Finding the biaxial strain in the (001) plane at which PbSeO3 (P2_1/m) reaches a target band gap

We look for the biaxial strain in the (001) plane that brings the band gap of PbSeO3 (P2_1/m) to 2.66 eV (tolerance 0.01 eV), using LDA in VASP. The crystal structures come from an earlier relaxation with rVV10. Runs are possible only at -1.6, -0.8, 0, +0.8 and +1.6 %.

At +0.8 %, the first result is 2.63 eV. The value is too low. To learn which way it moves, we run at +1.6 % as well and obtain 2.60 eV.

By a straight line through the two latest runs, the target falls at about 0.00 %. The closest setting, 0 %, yields 2.66 eV. The value falls within the tolerance. No further run is needed.